### Finding the strain along [110] under uniaxial stress that gives SiC (zinc blende) a chosen volume per atom

The target is a volume per atom of 10.486 Å³ for SiC (zinc blende), within 0.010 Å³, and the variable to adjust is the strain along [110] under uniaxial stress. Each run was a calculation with PET-MAD-S 1.6 in UPET. Only a fixed set of settings was available for the calculations, namely -2, -1, 0, +1 and +2 %, so the answer has to be one of these.

The first run, at 0 %, gives 10.345 Å³. It is known that stretching a crystal usually gives it more volume. As the result up to this point was too low, this pointed towards +2 %, which gave 10.484 Å³. The result at +2 %, 10.484 Å³, meets the target of 10.486 Å³, and the search was complete after two runs.